# Which share of Se replaced by S gives Zn3Be2Te3Se2 (R3m) the wanted mean nearest-neighbour distance

Here is how I found the share of Se replaced by S at which Zn3Be2Te3Se2 (R3m) has a mean nearest-neighbour distance of 2.364 Å, to within 0.003 Å. All runs were done with PET-MAD-S 1.6 in UPET 0.3.1. The settings open to us are 0, 25, 50, 75 and 100 %, and no other values can be run.

At 50 %, the first calculation came out at 2.373 Å. It was too high, and without a second point I had no idea which way to go, so I ran 100 % as well, giving 2.342 Å. A linear estimate from the last two runs gives roughly 65 %, and since 75 % is the nearest available setting, I ran that and obtained 2.358 Å. No setting reached the target in the end. 50 % and 75 % are neighbours among the available settings, and 2.364 Å lies between their results, yet neither result falls within the tolerance. The closer of the two is 75 %, with 2.358 Å, and a straight line between them reaches the target at about 65 %.

For reference, the table below lists every run from above in the order it was done.

```
share replaced (%)  mean nearest-neighbour distance (Å)
50                                                2.373
100                                               2.342
75                                                2.358
```